Searching crystals of space group I-4m2 that contain phosphorus for a target elastic constant C33

Which of 11 crystals of space group I-4m2 that contain phosphorus had an elastic constant C33 of 116 GPa, within 1 GPa? To find out, we calculated the elastic constant C33 of one candidate at a time, using PBEsol in the unnamed code.

The mean nearest-neighbour distance of each candidate was already known from earlier calculations. We listed these values in the table below.

| candidate | mean nearest-neighbour distance (Å) |
|---|---|
| Al2CuPSe2 | 2.373 |
| AlIn4As3P2 | 2.537 |
| Ga2InP3 | 2.395 |
| Al2In3P5 | 2.458 |
| Al2InAs2P | 2.455 |
| AlGa2P3 | 2.359 |
| Ga2CuPS2 | 2.297 |
| GaIn2Sb2P | 2.619 |
| In3AsP2 | 2.565 |
| Ga3Sb2P | 2.522 |
| Ga2CuPSe2 | 2.364 |

Our choice was guided by earlier results for crystals of space group I-4m2 that contain phosphorus. In those, a larger mean nearest-neighbour distance had mostly come with a lower elastic constant C33.

We began with In3AsP2 and obtained an elastic constant C33 of 89 GPa.

Since the value was too low, the next candidate needed a smaller mean nearest-neighbour distance. We took Ga2InP3 (2.395 Å), which gave 120 GPa.

From a linear estimate through the last two points, the target lay near a mean nearest-neighbour distance of 2.417 Å. The nearest candidate left was Al2InAs2P, with 2.455 Å. Its result was 100 GPa.

After three runs, the search ended without finding the crystal. The results, together with the rule we followed, put its mean nearest-neighbour distance between 2.395 Å and 2.455 Å. None of the remaining candidates lay in that window. The nearest value we obtained was 120 GPa, for Ga2InP3.